This page tracks a search among 14 crystals that contain oxygen. The goal is a density of 7.5 g/cm³, give or take 0.2 g/cm³. Candidates are calculated one by one with r2SCAN in VASP.

The mean atomic mass is already known for every candidate. It is listed below.

```
candidate  structure  mean atomic mass (u)
SnO2        P4_2/mnm                  50.2
Sr2CaWO6        I4/m                  49.5
Mg4ScAlO7   P6_3/mmc                  21.6
Nb2Pb4O9       P-3m1                  77.2
MgZnO2            Pm                  30.4
Si3SnO8         P2/m                  27.6
CdCoO2        P4/nmm                  50.8
PdO         P4_2/mmc                  61.2
Al2CdSO3        R-3m                  35.2
NbSi2BiO8      I-4m2                  40.5
Li2TaNbO6         C2                  38.4
HfSnS3O           Cm                  68.2
GaCd2AuO4       Aem2                  69.4
SiO2            Pccn                  20.0
```

Earlier results for crystals that contain oxygen show a trend. Those with a higher mean atomic mass mostly have a higher density. We use this to guide the choice.

We start with MgZnO2. The result is 4.3 g/cm³. Below target. The next choice is PdO, with a higher mean atomic mass of 61.2 u. Its result is 8.1 g/cm³. From a linear estimate, the target sits at a mean atomic mass of about 56.3 u. CdCoO2 (50.8 u) is the closest candidate left. We get 7.4 g/cm³. This crystal matches the target within the tolerance. The search is done.